# Finding the biaxial strain in the (001) plane that gives ZnCd3O4 (P-43m) a target volume per atom

For ZnCd3O4 (P-43m), the biaxial strain in the (001) plane is varied until the volume per atom comes to 15.437 Å³ within 0.006 Å³. Runs use UPET with PET-OMat-S+D3(BJ). Only the settings -1, -0.5, 0, +0.5 and +1 % are available for runs.

A first run at +1 % yields 15.459 Å³. The current value is too high. Since stretching a crystal usually gives it more volume, the next run uses 0 %, which gives 15.403 Å³. Drawing a straight line through the last two runs puts the target at about +0.61 %. The run at +0.5 %, nearest to it, gives 15.433 Å³. With this result inside the tolerance, the search for 15.437 Å³ is complete.